This page records a search among 12 films with (010) faces for an ionisation energy of 5.662 eV (tolerance 0.200 eV). Calculations were done one by one with RPBE in SIESTA 5.4.2. Structure relaxation was done earlier with PBEsol, and I kept those structures here.

For each candidate, the band gap from earlier calculations is as follows.

```
candidate     crystal structure    film  band gap (eV)
GeSn2N4(010)             P2_1/m   8.3 Å            0.2
AgPS3(010)                 C2/m  13.5 Å            1.5
Sc2AlN3(010)               C2/c  13.9 Å            0.5
PbSO3(010)               P2_1/m   5.3 Å            3.4
Si2GeC(010)                  Cm   6.8 Å            0.3
MgZn3O4(010)                 Cm   8.1 Å            2.0
NbVO5(010)                   Cm   7.4 Å            1.9
AlInO3(010)                  Cc   6.1 Å            2.2
HfSnO4(010)              P2_1/m   3.5 Å            3.0
ZnGeN2(010)              P2_1/c  12.7 Å            1.7
YScN2(010)                 C2/m   8.3 Å            0.3
Sr2Si(010)                 Pnma  10.2 Å            0.5
```

Earlier results for films with (010) faces show that those with a larger band gap mostly have a higher ionisation energy. I used this to guide the choice. For Sr2Si(010), the first one I calculated, the ionisation energy is 1.493 eV. Since the result is below the target, I picked HfSnO4(010), with a larger band gap of 3.0 eV. Its result is 7.514 eV. The linear estimate from the last two points gives a band gap of about 2.2 eV. Of the remaining crystals, AlInO3(010) comes closest at 2.2 eV, with 6.284 eV. Linear estimate: band gap of about 1.8 eV. Nearest candidate left: NbVO5(010) (1.9 eV), result 6.643 eV. The result for NbVO5(010) moved away from the target, against the rule of thumb, so band gap is not all that counts. I continued the search. To bring the value down I chose AgPS3(010), with a smaller band gap (1.5 eV). It gives 5.122 eV. By a straight line through the two latest results, the target lies near a band gap of 1.6 eV. So next is ZnGeN2(010), at 1.7 eV: 5.642 eV. This crystal fits the target within the tolerance, and I stopped the search after six runs.